# Finding a crystal with a target elastic constant C12 among crystals of space group P3m1 that contain bromine

The aim is to find, among 11 crystals of space group P3m1 that contain bromine, one with an elastic constant C12 of 18.14 GPa to within 1.00 GPa. I compute the elastic constant C12 for one candidate at a time using PBE+D3(BJ) in VASP 6.6.1. The formation energy of each candidate is known from earlier calculations and is listed in the table below.

| candidate | formation energy (eV/atom) |
|---|---|
| NaInBr4 | −1.00 |
| Pb2I3Br | −0.98 |
| ZrAsBr | −1.00 |
| Sn2I3Br | −0.86 |
| Mg2BrCl3 | −1.93 |
| PtPBr | −0.30 |
| Zn2BrN | −0.22 |
| Zn2PBr | −0.40 |
| PtAsBr | −0.33 |
| TiPBr | −0.88 |
| Ca2I3Br | −2.03 |

Since earlier results for crystals of space group P3m1 that contain bromine mostly pair a higher formation energy with a higher elastic constant C12, I use the formation energy to pick which candidate to try.

1. I start with Ca2I3Br, whose elastic constant C12 comes out as 10.05 GPa.
2. Since the value is too low, the next candidate should have a higher formation energy. I take Mg2BrCl3 (−1.93 eV/atom), which yields 18.67 GPa.

I therefore take this crystal as the one I was looking for, since its result meets the target within the tolerance. In total I made two runs.